It is to be determined at which biaxial strain in the (100) plane a density of 6.240 g/cm³ ± 0.010 g/cm³ is obtained for BaSrCoNiO5 (Pmmm). PBE calculations are run in VASP 6.6.1 for this. No settings other than -4.5, -3, -1.5 and 0 % are accessible for the runs.

The first run is made at 0 %, and 5.975 g/cm³ is obtained. Because stretching a crystal usually lowers its density, a value that is too low indicates on which side the next setting should lie. The setting -1.5 % was taken and yielded 6.075 g/cm³. A straight line through the last two runs reaches the target at about -4.0 %. The nearest available setting, -4.5 %, gives 6.234 g/cm³. The target of 6.240 g/cm³ is reached within the tolerance. No further settings were tried.